### Search over biaxial strain in the (001) plane for the target band gap of La4SeSO4 (P2/m)

At which biaxial strain in the (001) plane does the band gap of La4SeSO4 (P2/m) reach 2.188 eV, within 0.020 eV? We answer this with LDA calculations in FLEUR. Before these calculations, we relax all crystal structures with PBEsol. The search is limited to the settings 0, +1.2, +2.4 and +3.6 %.

We start at 0 % and obtain 2.538 eV. The first run uses a setting at the end of the available range and gives a value that is too high. Only settings on one side remain, so the next run uses +2.4 %, which gives 2.330 eV. A straight line through the last two runs reaches the target at about +4.0 %. The nearest available setting is +3.6 %, which gives 2.195 eV. This value falls within the tolerance, and the search concludes.